Here we search among crystals. There are 11 crystals that contain germanium to choose from. We want a formation energy of -1.77 eV/atom (within 0.07 eV/atom). Each calculation uses CP2K with PBEsol and covers one candidate. Before we start, here is the mean nearest-neighbour distance of each candidate, taken from earlier calculations.

| candidate | structure | mean nearest-neighbour distance (Å) |
|---|---|---|
| SiGeSn2O8 | Pm | 1.9163 |
| Ge3SnO8 | P2 | 1.9078 |
| TaGe | I-4m2 | 2.5978 |
| Si7Ge3Sn4 | Imm2 | 2.4921 |
| SiGe2 | Cmcm | 2.4051 |
| Ru3Ge2 | P-6m2 | 2.4651 |
| ZrCo6Si3Ge3 | P-6m2 | 2.3843 |
| Pd2Pt6Si7Ge | Pm | 2.4357 |
| SiGeN2O | Cm | 1.7221 |
| Cd2SiGeAs2P2 | C2 | 2.3881 |
| SnGeSiC | P3m1 | 2.1962 |

In earlier results for crystals that contain germanium, mean nearest-neighbour distance and formation energy mostly rise together. So we pick candidates by their mean nearest-neighbour distance.

Candidate one is Pd2Pt6Si7Ge, with a result of -0.67 eV/atom. Above the target, so the next candidate should have a smaller mean nearest-neighbour distance. SiGeSn2O8, at 1.9163 Å, gives -1.76 eV/atom. We have found the crystal we were looking for. The search is over.